The question is which of 8 films with (010) faces that contain boron has a density of states near the Fermi level of 0.594 states/eV per atom, within 0.040 states/eV per atom. The density of states near the Fermi level is calculated with PBE in VASP 6.6.1, one candidate at a time. Earlier calculations give the mean nearest-neighbour distance for each candidate, as shown below.

| candidate | crystal structure | film | mean nearest-neighbour distance (Å) |
|---|---|---|---|
| FeCoB2(010) | Amm2 | 8.6 Å | 1.94 |
| FeNiB2(010) | Amm2 | 8.7 Å | 1.93 |
| Li3Ge2B3C13(010) | – | 12 Å, Ge at the surface | 1.61 |
| Li3Si2B3C13(010) | – | 12 Å, Si at the surface | 1.60 |
| LiBC5(010) | Amm2 | 3.8 Å | 1.46 |
| FeCoB(010) | Pbcm | 7.5 Å | 2.04 |
| B2AsN(010) | C2/m | 3.9 Å | 1.55 |
| CoNiB(010) | Ima2 | 5.0 Å | 1.98 |

Among films with (010) faces that contain boron, a larger mean nearest-neighbour distance has in earlier results mostly gone with a higher density of states near the Fermi level, which served as a guide in choosing the next candidate.

1. The first candidate is Li3Ge2B3C13(010), whose density of states near the Fermi level comes out as 0.060 states/eV per atom.
2. The result lies below the target, and the search moves to a larger mean nearest-neighbour distance. For FeNiB2(010) (1.93 Å) the calculation yields 0.532 states/eV per atom.
3. A straight line through the last two results puts the target at a mean nearest-neighbour distance of about 1.97 Å. Of the remaining candidates, CoNiB(010) comes closest with 1.98 Å, and it gives 1.073 states/eV per atom.
4. The straight line connecting the two most recent results reaches the target at a mean nearest-neighbour distance of about 1.94 Å, so FeCoB2(010), with 1.94 Å, is calculated next. It gives 0.807 states/eV per atom.

The search ended without a match. Taken together, the results and the rule that guided the search place the sought crystal at a mean nearest-neighbour distance between 1.93 Å and 1.94 Å, yet none of the remaining candidates falls within that interval. The closest value obtained was that of FeNiB2(010), at 0.532 states/eV per atom.